Biaxial strain in the (001) plane needed for a given in-plane stress in BaZrO3 (I4/mcm)

At what biaxial strain in the (001) plane does the in-plane stress of BaZrO3 (I4/mcm) come to 2.9 GPa, within a tolerance of 0.3 GPa? Calculations with PBE in VASP are used to find out. For this question the available runs cover -1, -0.5, +0.5 and +1 % only.

The first run, at +0.5 %, gives 1.5 GPa. So far the result is too low. It is known that more stretching needs more tensile stress, so +1 % is the natural next step, and it gives 3.0 GPa. This meets the target: at +1 % the value is 3.0 GPa, found after two runs.